Which of 11 point defects in crystals that contain aluminium has a defect formation energy of 7.7 eV, within 0.2 eV? To answer this, the defect formation energy is calculated candidate by candidate at the MACE-MPA-0 level using MACE 0.3.16. The candidates are listed below together with their maximum shift of a host atom, as obtained in earlier calculations.

```
candidate   crystal structure                                                      defect  max. shift of a host atom (Å)
Al2FeB6                  C2/m                          B-on-Al antisite, cell of 27 atoms                          0.555
Al2In3As5                  Cm                           Al interstitial, cell of 31 atoms                          0.148
Al3InSb4                 Pmm2                 Sb vacancy (next to 4 Al), cell of 31 atoms                          0.691
TaAlO4                   P2/c                                Ta vacancy, cell of 23 atoms                          0.353
AlN                  wurtzite                          Al-on-N antisite, cell of 36 atoms                          0.963
ScAlCO                 P6_3mc                                 C vacancy, cell of 31 atoms                          0.065
Ta2AlCu                  Pmmm                         Ta-on-Cu antisite, cell of 32 atoms                          0.070
TaAl7CuMo2                 Cm  Al vacancy (next to 7 Al, 3 Mo and 2 Ta), cell of 32 atoms                          0.155
GaAlN2                     Cm                  Ga vacancy (site 2 of 3), cell of 35 atoms                          0.272
Al6SbAs5                 P3m1           As-on-Al antisite (site 4 of 6), cell of 48 atoms                          0.083
AlGaPN                   P3m1                  Al vacancy (next to 3 N), cell of 35 atoms                          0.787
```

For point defects in crystals that contain aluminium, earlier data suggest that the defect formation energy is mostly higher where the maximum shift of a host atom is larger, which is used to direct the search.

For the first candidate, the Ta-on-Cu antisite in Ta2AlCu, the calculated defect formation energy is 0.4 eV.

With the value too low, a larger maximum shift of a host atom is sought, and the B-on-Al antisite in Al2FeB6 (0.555 Å) is selected. It returns 1.8 eV.

The result is below the target, so the Al-on-N antisite in AlN, with a larger maximum shift of a host atom of 0.963 Å, is calculated next and gives 7.6 eV.

This crystal therefore meets the criterion of 7.7 eV, and the search concludes after three runs.